The task is to find the biaxial strain in the (0001) plane at which GaAlN2 (P3m1) has a density of 4.57 g/cm³. A deviation of 0.02 g/cm³ is allowed. Each run is a calculation with PBEsol, done in Quantum ESPRESSO. The runs can be done at -2.4, -1.2, 0, +1.2 and +2.4 %. No other settings are possible.

The first run is at 0 %. It gives 4.73 g/cm³.

The value so far is too high. We know that stretching a crystal usually lowers its density. So the next setting is +2.4 %, on the side this points to. It gives 4.57 g/cm³. That is within the tolerance, and no further run is needed.